# Search over biaxial strain in the (001) plane for a wanted density of AuSn4 (Ccce)

The density of AuSn4 (Ccce) is to reach 8.81 g/cm³ within 0.01 g/cm³. The biaxial strain in the (001) plane needed is found by calculations with PET-MAD-S 1.6 in UPET 0.3.1. Runs are possible only at -1, 0, +1 and +2 %.

Starting at 0 %, the result is 8.72 g/cm³.

It is known that stretching a crystal usually lowers its density. With the value too low, this favours -1 %, which gives 8.81 g/cm³. That matches 8.81 g/cm³ within tolerance, and the search stops here, after two runs.